The question here is which of 10 crystals of two elements has a minimum direct gap of 1.5 eV, to within 0.3 eV. We calculate the minimum direct gap for one candidate at a time with PBE in Elk. For the structures, we used geometries relaxed with PBEsol. The mean atomic mass of all candidates is already available, as shown in the following table.

| candidate | mean atomic mass (u) |
|---|---|
| GeO2 (rutile) | 34.9 |
| ZnTe (P6_422) | 96.5 |
| GaP (wurtzite) | 50.3 |
| CaF2 (fluorite) | 26.0 |
| LiF (wurtzite) | 13.0 |
| Y2O3 (P6/mmm) | 45.2 |
| BN (wurtzite) | 12.4 |
| Mg3As2 (P-3m1) | 44.6 |
| Li3Sb (P6_3/mmc) | 35.6 |
| RbBr (rock salt) | 82.7 |

For crystals of two elements, previous results suggest that the minimum direct gap is usually smaller when the mean atomic mass is higher. This steers the search.

The first candidate is Y2O3, and its minimum direct gap comes out as 2.2 eV. Too high, then, so we look for a higher mean atomic mass and pick GaP (50.3 u). The result is 1.4 eV. This is the crystal we were looking for, so the search ends here.